The question is which of 11 chlorine-doped crystals that contain sulfur has a substitution energy of 0.81 eV, within 0.06 eV. I calculated the substitution energy with PBE+D3(BJ) in the unnamed plane-wave code, one candidate at a time. Earlier calculations give the following change in volume per atom for the candidates:

| candidate | crystal structure | defect | change in volume (%) |
|---|---|---|---|
| WMo3Se3S5 | Pm | Cl-doped, cell of 24 atoms | -0.5 |
| TaSnSe2S2 | Pm | Cl-doped, cell of 24 atoms | 1.9 |
| Ta2WMoS8 | Cm | Cl-doped, cell of 24 atoms | 0.0 |
| SnSeS | P3m1 | Cl-doped, cell of 36 atoms | 0.7 |
| Hf2SeS3 | P3m1 | Cl-doped, cell of 24 atoms | -0.4 |
| TaMoSe2S2 | P-6m2 | Cl-doped, cell of 24 atoms | 0.5 |
| Pt5Se8S2 | P-3m1 | Cl-doped, cell of 60 atoms | 0.4 |
| WMo3Te7S | Pm | Cl-doped, cell of 48 atoms | 0.6 |
| HfNbSnS6 | P3m1 | Cl-doped, cell of 36 atoms | 1.7 |
| ZrVS4 | P-6m2 | Cl-doped, +1% biaxial strain in the (0001) plane, cell of 24 atoms | 0.5 |
| NbVW2S8 | Pmm2 | Cl-doped, cell of 24 atoms | -1.5 |

For chlorine-doped crystals that contain sulfur, earlier results suggest that those with a larger change in volume per atom mostly have a lower substitution energy. That helps narrow down which candidate to try.

I started with Cl-doped TaMoSe2S2, which gives -0.47 eV. That's too low, so next is a crystal with a smaller change in volume per atom: Cl-doped WMo3Se3S5, at -0.5 %. It gives 0.78 eV. It's within the tolerance, so this is the one. Total: two runs.